At which biaxial strain in the (100) plane does the mean nearest-neighbour distance of NiPtSiGe (Pmn2_1) reach 2.3983 Å, within 0.0007 Å? I answered this with PBE calculations in GPAW. The only settings available for runs are 0, +0.8, +1.6 and +2.4 %.

Starting at +2.4 %, I get 2.4079 Å. The result so far is too high. Since stretching a crystal usually moves its atoms apart, I moved to +1.6 %, which gives 2.4033 Å. From a linear estimate over the last two runs, the target should be near +0.73 %. The nearest setting I can use is +0.8 %: 2.3983 Å. This lies within the tolerance, which ends the search after three runs.

Below is the full list of runs, in the same order as I carried them out.

```
strain (%)  mean nearest-neighbour distance (Å)
2.4                                      2.4079
1.6                                      2.4033
0.8                                      2.3983
```